At which share of O replaced by N does SrRuO3 (Cmcm) reach a lattice parameter a of 3.1865 Å, within 0.0020 Å? We settle this with PBEsol calculations done in the unnamed plane-wave code. We can run the calculation at 0, 5.56, 8.33 and 16.67 %, but not at settings between these values.

A first run at 0 % yields 3.2064 Å. The first run already used the setting at the end of the range, and its value came out too high. Only settings on one side remain, so the next run used 8.33 %, which gave 3.1770 Å. Drawing a straight line through the last two results puts the target at roughly 5.6 %. The next run was therefore at 5.56 %, the nearest available setting, and gives 3.1856 Å. The value is within the tolerance, and we stopped the search at this point, after three runs in total.